## A target shear modulus among crystals that contain zinc

This search looks for a shear modulus of 20.44 GPa, within 2.00 GPa, among 10 crystals that contain zinc. Each candidate is calculated in turn with MACE-MPA-0+D3(BJ) in MACE 0.3.16. Previous calculations provide the volume per atom for all candidates. The table below collects them.

```json
[
  {"candidate": "Sr3ZnO4 (Pm-3m)", "volume per atom (Å³)": 15.6},
  {"candidate": "Zn3Al2GaTl3O12 (Cm)", "volume per atom (Å³)": 12.2},
  {"candidate": "MgZnCl4 (C2/m)", "volume per atom (Å³)": 21.5},
  {"candidate": "ZnSnSbP (I2_12_12_1)", "volume per atom (Å³)": 26.3},
  {"candidate": "Mg2ZnCdO4 (Pm)", "volume per atom (Å³)": 13.0},
  {"candidate": "Mg2ZnCdO4 (Amm2)", "volume per atom (Å³)": 13.6},
  {"candidate": "Mg2Zn4Te3Se3 (P3m1)", "volume per atom (Å³)": 26.8},
  {"candidate": "ZnSe3C (R-3c)", "volume per atom (Å³)": 20.4},
  {"candidate": "La2ZnSiO6 (P4/mmm)", "volume per atom (Å³)": 11.3},
  {"candidate": "ZnSnO3 (R3m)", "volume per atom (Å³)": 12.1}
]
```

The choice of candidates follows a trend in earlier results for crystals that contain zinc. There, a larger volume per atom mostly comes with a lower shear modulus.

La2ZnSiO6 is calculated first. The result is 93.35 GPa. The result is too high. We therefore pick a crystal with a larger volume per atom: Mg2Zn4Te3Se3, at 26.8 Å³. It gives 17.12 GPa. We draw a straight line through the last two results. It places the target near a volume per atom of 26.1 Å³. The nearest remaining candidate, ZnSnSbP at 26.3 Å³, gives 19.68 GPa. The target, 20.44 GPa, is thus met by this crystal. In total the search took three runs.